We searched among 9 films that contain magnesium for one with a surface energy of 0.487 J/m², within 0.040 J/m², calculating the surface energy of one candidate at a time with r2SCAN in VASP 6.6.1.

The table below lists the mean nearest-neighbour distance of each candidate, taken from earlier calculations.

```
candidate         crystal structure    film  mean nearest-neighbour distance (Å)
Mg2Si(110)             antifluorite   6.7 Å                               2.6953
MgO(10-10)                 wurtzite   5.7 Å                               1.8910
Mg2Sn(111)             antifluorite  15.6 Å                               2.8898
MgS(001)                  rock salt   7.8 Å                               2.5473
Mg2TaN3(010)                   C2/m   4.6 Å                               2.0675
Mg2Ge3O8(100)                  C2/m   9.7 Å                               1.8833
Mg3ZnCd2Te6(010)                 Cm   6.8 Å                               2.7169
BaMgSi(100)                  P4/nmm   4.6 Å                               2.8418
Mg2Sc(10-10)               P6_3/mmc   8.3 Å                               3.1593
```

The choice was guided by earlier results for films that contain magnesium: among them, a larger mean nearest-neighbour distance mostly came with a lower surface energy.

The first candidate was MgO(10-10), whose surface energy came out as 1.469 J/m².

The last value exceeded the target, so MgS(001), with its larger mean nearest-neighbour distance of 2.5473 Å, was calculated next, giving 0.509 J/m².

At 0.509 J/m², the result for MgS(001) met the target, and two runs had been needed in all.